Wanted is the share of Te replaced by S at which the Poisson's ratio of ZnHgTeSe (P3m1) comes to 0.3302, give or take 0.0005. The answer comes from calculations with PBE in the unnamed code. Runs are possible only at 0, 33.3, 66.7 and 100 %.

At 100 %, the first calculation gives 0.3344.

The first run used an end setting. Its result is too high. So the remaining candidates all lie on one side. The run at 66.7 % comes next. It yields 0.3300.

This meets the target of 0.3302. The search took two runs.

Interpolation between the runs puts exactly 0.3302 at about 68.2 %.